Objective: the biaxial strain in the (0001) plane at which HfSn2S6 (P-3m1) has an effective hole mass of 1.08 mₑ, to within 0.03 mₑ. Method: r2SCAN+D3(BJ) as implemented in VASP 6.6.1. Calculations are available only at the following settings: -3, -2, -1 and 0 %.

An initial run at −2 % gives 0.40 mₑ. The value falls short of the target, and the direction of change is not yet known. A run at −3 % gives 0.39 mₑ.

The step went the wrong way. A run on the opposite side, at −1 %, gives 0.41 mₑ. Proceeding in the same direction to 0 % gives 1.06 mₑ. With this result inside the tolerance, the search concludes after four runs.